I want to know at what strain along [001] under uniaxial stress the volume per atom of Si3N4 (I-43d) comes to 9.724 Å³, within 0.005 Å³, and I determine this from PBE calculations run in VASP. The settings open to me are -1, 0, +1 and +2 %. Nothing in between can be run.

The first run, at 0 %, gives 9.755 Å³.

It is known that stretching a crystal usually gives it more volume. The value I have is too high, so I stepped to -1 % on the appropriate side and obtained 9.723 Å³. This value is acceptable, and I stopped the search.